The question is which of 13 crystals that contain thallium has a band gap of 1.34 eV, within 0.20 eV. The band gap is calculated with HSE06@PBE in GPAW, one candidate at a time. The structures used here come from an earlier relaxation with PBEsol.

The table below gives the known mean atomic mass of every candidate.

| candidate | mean atomic mass (u) |
|---|---|
| GaTlTeSe (Amm2) | 120.17 |
| TlAg2I3 (Cmcm) | 133.47 |
| Tl3AsSeS2 (Cm) | 118.74 |
| KTlAs2F12 (P-1) | 38.83 |
| TaNbTl6Se8 (P-43m) | 133.24 |
| AlTlF4 (C2/c) | 51.23 |
| TlBiI4 (Cmmm) | 153.49 |
| TlF (rock salt) | 111.69 |
| Y2Tl2S3O (Pm) | 87.34 |
| InTl2Cl3 (Cmmm) | 104.99 |
| Tl2TeO3 (C2/m) | 97.39 |
| CsHfTlF6 (P3m1) | 69.97 |
| Tl2SnF6 (P-3m1) | 71.27 |

Candidates are chosen with one trend in mind. In earlier results for crystals that contain thallium, those with a higher mean atomic mass mostly show a smaller band gap. The first candidate is GaTlTeSe. Its band gap comes out as 0.76 eV. This is too low. So a crystal with a lower mean atomic mass is next: TlF, with 111.69 u. It gives 2.88 eV. A linear estimate from the last two results points to a mean atomic mass near 117.85 u. The closest remaining candidate is Tl3AsSeS2 (118.74 u). Its result is 1.25 eV. This crystal is the one that was searched for.